### Which of the crystals that contain lanthanum has the minimum direct gap we need

Goal: find, among 14 crystals that contain lanthanum, a crystal whose minimum direct gap is 3.2 eV give or take 0.1 eV. Method: PBE, code: SIESTA 5.4.2, one crystal per run.

Earlier calculations give the formation energy for each candidate, as listed below.

```
candidate    structure  formation energy (eV/atom)
Ba2LaVO6          I4/m                     -2.9558
LaAl2BiO6        I-42m                     -2.7192
La2CdS4          I-42d                     -1.8227
K2La2Zr3O10     I4/mmm                     -3.1833
LaTaPb2O6         Amm2                     -2.3623
LaScAl2O6        I-42m                     -3.2382
LaScTa2O8           P2                     -3.2356
SrLa2SnO6          R32                     -2.5745
Ba2LaTaO6         C2/m                     -3.2157
LaAlO3              Cm                     -3.0764
La2ZnNiO6          R-3                     -2.2960
La4S3N2           Pnnm                     -2.0331
Ba2LaTaO6         Amm2                     -3.0858
RbLaSeO           Pmm2                     -2.0879
```

A useful guide for crystals that contain lanthanum: in earlier results, a higher formation energy mostly came with a smaller minimum direct gap. We choose candidates with this in mind.

For LaScTa2O8, the first candidate, the minimum direct gap is 4.0 eV.

The result is above the target. We move to a higher formation energy and pick LaAl2BiO6 (-2.7192 eV/atom), which gives 2.4 eV.

A straight line through the last two results puts the target at a formation energy of about -2.9774 eV/atom. Of the candidates left, Ba2LaVO6 comes nearest (-2.9558 eV/atom), and it gives 1.6 eV.

With Ba2LaVO6 we went further from the target instead of closer. The formation energy clearly does not decide everything, but we continue. To bring the value up we choose a lower formation energy: Ba2LaTaO6 (C2/m) has -3.2157 eV/atom and gives 3.6 eV.

The linear estimate says a formation energy of about -3.1637 eV/atom. We pick K2La2Zr3O10, whose formation energy of -3.1833 eV/atom is the closest available, and obtain 3.2 eV.

That is within the tolerance, so this is the crystal we were looking for.